**Crystals of the Cu3Au type with a prescribed longitudinal speed of sound**

Search among 11 crystals of the Cu3Au type for a longitudinal speed of sound of 6.69 km/s, within 0.10 km/s. Each candidate is calculated separately with PET-OMat-S, using UPET. The table below gives the known mean atomic mass of each candidate.

| candidate | mean atomic mass (u) |
|---|---|
| YGa3 | 74.5 |
| TiPd3 | 91.8 |
| ZnAu3 | 164.1 |
| Rh3Ge | 95.3 |
| YAl3 | 42.5 |
| CoCu3 | 62.4 |
| Pd3Pt | 128.6 |
| Pd3Sn | 109.5 |
| Al3Co | 35.0 |
| YIn3 | 108.3 |
| LiAl3 | 22.0 |

Within crystals of the Cu3Au type, earlier results show that candidates with a higher mean atomic mass mostly have a lower longitudinal speed of sound. The next candidate is chosen accordingly.

For Rh3Ge, the first candidate, the calculated longitudinal speed of sound is 5.29 km/s. The last result is too low, so the next candidate has a lower mean atomic mass: YAl3, with 42.5 u. It gives 6.33 km/s. From the last two results, a straight line places the target near a mean atomic mass of 24.2 u. Nearest among those left: LiAl3 (22.0 u). Result: 6.63 km/s. The tolerance is met, and the search ends with this crystal.